The question here is at which pressure the lattice parameter c of Ca3H2I4 (I4/mmm) reaches 8.28 Å, within 0.03 Å, and calculations with rVV10 in Quantum ESPRESSO are used to answer it. It should be kept in mind that the available settings are restricted to 0, 1.5, 3 and 6 GPa, and no calculation can be performed between or beyond them.

The first run, at 0 GPa, gives 8.47 Å. It is known that pressure usually shortens the lattice parameters. With the current value too high, this fixes the side on which the search must continue, and the run with 1.5 GPa returned 8.27 Å. The result falls within the tolerance of the target, and the search is complete after two runs.